This section determines the pressure that brings the lattice parameter a of KInP2S7 (C2) to 8.66 Å within 0.01 Å. The calculations use r2SCAN in the unnamed code. The setting must come from the list 0, 0.5, 1 and 2 GPa, as these are the only values at which a run is possible.

We begin at 0 GPa and obtain 8.81 Å. The value so far is too high. Since pressure usually shortens the lattice parameters, the next run moves to 0.5 GPa, which gives 8.76 Å. The direction is correct, yet the step falls short. The next run, at 1 GPa, lies further on and yields 8.73 Å. Drawing a straight line through the last two results, we expect the target at about 2.17 GPa. The nearest setting we can use is 2 GPa, which yields 8.67 Å. This lies within the tolerance, and the search ends after four runs.